The aim is to find, among 10 crystals of three elements, one with a mean nearest-neighbour distance of 2.828 Å, to within 0.010 Å. The mean nearest-neighbour distance is calculated with PBE+D3(BJ) in VASP, one candidate at a time. Known values of mean atomic mass for all candidates are as follows.

| candidate | structure | mean atomic mass (u) |
|---|---|---|
| CdPtBr6 | R-3m | 98.36 |
| ZnSnSe2 | R3m | 85.51 |
| HfMoS4 | P2/m | 67.11 |
| TaAsBr | P-6m2 | 111.93 |
| CuHgBr2 | P-4m2 | 105.99 |
| Zn2PCl | P3m1 | 49.30 |
| Mg2SbS2 | P6_3/mmc | 46.90 |
| YZrCl2 | R3m | 62.76 |
| TaGaF5 | Immm | 49.38 |
| HfTi4Se10 | P-3m1 | 77.31 |

In crystals of three elements, as earlier results show, a larger mean nearest-neighbour distance mostly accompanies a higher mean atomic mass. The search uses this as a guide.

Starting with HfMoS4, the calculated mean nearest-neighbour distance is 2.450 Å. That is too low. The next candidate has a higher mean atomic mass: CuHgBr2 (105.99 u), which gives 2.833 Å. The result is close enough to the target, and the search among crystals stops here.